At which thickness of a film with (10-10) faces does the minimum direct gap of AlN (wurtzite) reach 2.697 eV, to within 0.010 eV? Calculations with PBE in Quantum ESPRESSO are used to find out. Only the settings 8.1, 10.8, 13.5 and 16.3 Å are available for calculation.

We begin at 8.1 Å, which gives 2.591 eV. With the first run already at an end of the range and its value too low, there was just one direction left to go. Moving that way to 10.8 Å gave 2.702 eV. Since this is close enough to 2.697 eV, the search ends at this point.